The question was at which biaxial strain in the (11-20) plane the density of ZrCo6Ge6 (P6/mmm) reached 8.869 g/cm³, within 0.020 g/cm³. We answered it with WC calculations in SIESTA 5.4.2. We could run the calculations at -1.6, -0.8, 0, +0.8 and +1.6 % and at no other settings.

The first run was at 0 %. It gave 8.677 g/cm³. So far the result was too low. It is known that stretching a crystal usually lowers its density. That pointed to −0.8 % as the next setting. The run gave 8.769 g/cm³. The linear estimate from the last two runs was about −1.67 %. The nearest setting we could use was −1.6 %. There the value was 8.861 g/cm³. That met the tolerance. The search was over after three runs.

The table shows each run in turn, from the first to the last.

```
strain (%)  density (g/cm³)
0                     8.677
−0.8                  8.769
−1.6                  8.861
```